### Finding the share of Ge replaced by Zr at which Si3Ge3N8 (R-3m) reaches a target elastic constant C44

At which share of Ge replaced by Zr does the elastic constant C44 of Si3Ge3N8 (R-3m) reach 173.4 GPa, within 6.0 GPa? I answer this with PET-OMat-S calculations in UPET. Available settings: 0, 33.3, 66.7 and 100 %. Calculations at other settings are not possible.

I start at 33.3 % and obtain 155.5 GPa. That is too low, and one run does not show which way to go, so I try 0 %. It gives 176.8 GPa. That is within the tolerance, so the search ends here.